Here it is shown how the thickness of a film with (110) faces can be found at which the minimum direct gap of InAs (zinc blende) equals 2.3 eV to within 0.1 eV. Each run is a calculation with HSE06 in VASP 6.6.1. A different method, PBEsol, had been used to relax the crystal structures before these calculations were made. Runs are restricted to a fixed set of settings, namely 4.3, 8.6, 12.9 and 17.2 Å.

To begin with, a calculation is made at 17.2 Å. It gives 1.1 eV. The first run was made at an end of the range, and the value obtained was too low. Only the settings on one side therefore remain, so 8.6 Å is tried next. It gives 1.5 eV. The target has not yet been reached, although the last step went the right way. A run further on, at 4.3 Å, gives 2.3 eV. The target is therefore met within the tolerance, and the search ends here after three runs.